## Biaxial strain in the (0001) plane needed for a chosen minimum optical phonon frequency in LaGa2 (P6/mmm)

Question: at which biaxial strain in the (0001) plane does the minimum optical phonon frequency of LaGa2 (P6/mmm) reach 44.3 cm⁻¹, within 0.7 cm⁻¹? We answer this with PET-OMat-S calculations in UPET. The list of possible settings is fixed: -1.5, -0.75, 0, +0.75 and +1.5 %. Runs at other settings are not possible.

Run 1 is at 0 % and gives 49.3 cm⁻¹. We are above the target. With one point the direction is unclear, so the next run is at +1.5 %. It yields 41.2 cm⁻¹.

A straight line through the last two runs reaches the target at about +0.93 %. The nearest available setting is +0.75 %, which gives 44.2 cm⁻¹. That is within the tolerance of the target. The search ends here.